# Control of net spin moment per atom in VSi2 (P6_422) by thickness of a film with (0001) faces

For VSi2 (P6_422), the thickness of a film with (0001) faces is varied until the calculated net spin moment per atom equals 0.213 μB within 0.006 μB. All runs use PBEsol in VASP. Calculations are available only at the following settings: 6.3, 8.4, 10.5 and 12.6 Å.

The starting point is 10.5 Å. The result there is 0.190 μB. The value is too low, and one run alone does not indicate the direction of change. A second run at 8.4 Å gives 0.213 μB. This is within the tolerance of the target, and the search ends.